Calculations with r2SCAN in GPAW 26.7.0 are used to find which of 14 crystals of space group R3m has a band gap of 0.64 eV to within 0.10 eV, treating one candidate at a time. Prior to these calculations, the structures had been relaxed with PBE.

The table below gives the known mean atomic mass of every candidate.

| candidate | mean atomic mass (u) |
|---|---|
| Al2AsP | 39.96 |
| GaInBiAs | 117.11 |
| ZnSnN2 | 53.03 |
| MgZnSe2 | 61.91 |
| CaTiO3 | 27.19 |
| ZnSiAsP | 49.84 |
| InAlSb2 | 96.33 |
| HfPbO3 | 86.74 |
| BaTiO3 | 46.64 |
| InBBiAs | 102.38 |
| Li7AgAuN3 | 32.95 |
| SrTiO3 | 36.70 |
| AlInBi2 | 139.94 |
| K2TaNbO6 | 44.80 |

In earlier results for crystals of space group R3m, the mean atomic masses and band gaps mostly move in opposite directions: a higher mean atomic mass goes with a smaller band gap. The search draws on this.

1. For SrTiO3, the first candidate, the result is 2.54 eV.
2. Because the result lies above the target, the choice falls on a crystal with a higher mean atomic mass, namely HfPbO3 (86.74 u). The calculated value is 3.44 eV.
3. The value for HfPbO3 lies further from the target than before, although the rule of thumb suggested otherwise. Factors other than the mean atomic mass therefore play a role. The search is continued. Since the value exceeds the target, the next candidate should have a higher mean atomic mass. The calculation for AlInBi2, whose mean atomic mass is 139.94 u, gives 0.00 eV.
4. From the last two results, a straight line gives a mean atomic mass of about 130.04 u as the estimate for the target. The candidate closest to it among those remaining is GaInBiAs (117.11 u), for which the calculation gives 0.00 eV.
5. This is below the target, so a crystal with a lower mean atomic mass is taken next. The choice is InBBiAs, whose mean atomic mass is 102.38 u, and it gives 0.00 eV.
6. Since the value falls short of the target, the next candidate should have a lower mean atomic mass. The calculation for InAlSb2, whose mean atomic mass is 96.33 u, gives 0.65 eV.

The crystal thus meets the target of 0.64 eV, and the search concludes.